## Which of the crystals that contain chlorine has the wanted mean nearest-neighbour distance?

We have 11 crystals that contain chlorine. We look for one with a mean nearest-neighbour distance of 2.343 Å, within 0.030 Å. Each candidate is calculated separately with PBE+D3, using CP2K.

The mean atomic mass is known in advance for each crystal. Here are the values.

| candidate | mean atomic mass (u) |
|---|---|
| Cs4As3Cl3 (Cm) | 86.28 |
| Cs3RbBr2Cl2 (I4/mmm) | 89.36 |
| Cs2BaPbCl6 (P4/mmm) | 82.30 |
| Cu3AsP2Cl2 (Fmm2) | 49.80 |
| Cu3BiP2Cl2 (Fmm2) | 66.56 |
| CaCdCl4 (C2/m) | 49.05 |
| AgCl (rock salt) | 71.66 |
| Hg3Bi2S2Cl8 (C2/m) | 91.16 |
| ZnCl2 (I-42d) | 45.43 |
| Cu3SbP2Cl2 (Fmm2) | 55.66 |
| K2LuAgCl6 (Fm-3m) | 57.37 |

Among crystals that contain chlorine, a higher mean atomic mass mostly goes with a larger mean nearest-neighbour distance. This is known from earlier results, and it guides our choice.

The search begins with Hg3Bi2S2Cl8, which gives 2.619 Å. The value is above the target. The next candidate should have a lower mean atomic mass. We take Cs2BaPbCl6, whose mean atomic mass is 82.30 u. The result is 3.128 Å. For Cs2BaPbCl6 the value moved the wrong way. The rule of thumb fails here. The mean atomic mass alone does not decide the result. We continue. We are too high. A crystal with a lower mean atomic mass should help. Cu3AsP2Cl2 has 49.80 u and gives 2.291 Å. The result lies below the target. So we turn to K2LuAgCl6, which has a higher mean atomic mass of 57.37 u. Its value is 2.800 Å. The result lies above the target. So we turn to Cu3SbP2Cl2, which has a lower mean atomic mass of 55.66 u. Its value is 2.314 Å. This crystal is the one we were looking for.